# Target volume per atom of ZnS (zinc blende): scan over biaxial strain in the (001) plane

Calculations with PBE in CP2K 2026.2 were run for ZnS (zinc blende) to find the biaxial strain in the (001) plane giving a volume per atom of 20.581 Å³, within 0.040 Å³. Calculations were possible only at -2.4, -1.2, 0, +1.2 and +2.4 %, so the search was restricted to these settings.

A first run was made at 0 %. It gave 20.280 Å³. The result was too low, and it is known that stretching a crystal usually gives it more volume. The search therefore moved to +1.2 %, which gave 20.478 Å³. The last step went the right way but not far enough, so the next run was made further on, at +2.4 %. It gave 20.663 Å³. Both +1.2 % and +2.4 % were run, and their results bracketed 20.581 Å³ without either falling inside the tolerance. The nearer one was +2.4 %, which gave 20.663 Å³. Joining the two results by a straight line suggested that the target would be met at about +1.9 %.